Which of 10 crystals that contain aluminium has a minimum direct gap of 4.890 eV, within 0.200 eV, is examined here with LDA in ABINIT, the minimum direct gap being calculated for one candidate at a time. The calculations were carried out on structures that had already been relaxed with r2SCAN.

Known values of the mean atomic mass for the candidates are collected in the following table.

| candidate | mean atomic mass (u) |
|---|---|
| Al2BN3 (P6_3mc) | 17.8 |
| Al2InAs3 (I-4m2) | 65.6 |
| AlPO4 (I-4) | 20.3 |
| Al2CO (P-4m2) | 20.5 |
| Al2SbAs (P-4m2) | 62.7 |
| Al3GaP4 (Cm) | 34.3 |
| Al2GaInN4 (Pm) | 36.8 |
| ScNb2AlO8 (C222) | 32.1 |
| YAl4N5 (I4/m) | 26.7 |
| Al2O3 (C2/m) | 20.4 |

Among crystals that contain aluminium, a higher mean atomic mass has been found in earlier results to go mostly with a smaller minimum direct gap, and the selection was guided accordingly.

A value of 0.595 eV is found for the first candidate, Al2SbAs. The value is too low, and Al2CO, having a lower mean atomic mass of 20.5 u, is therefore examined. It gives 1.226 eV. To raise the result, a crystal with a lower mean atomic mass is selected: Al2BN3 (17.8 u). Its calculation yields 4.717 eV. The target of 4.890 eV is reached within the tolerance, and the search was completed after three runs with this crystal.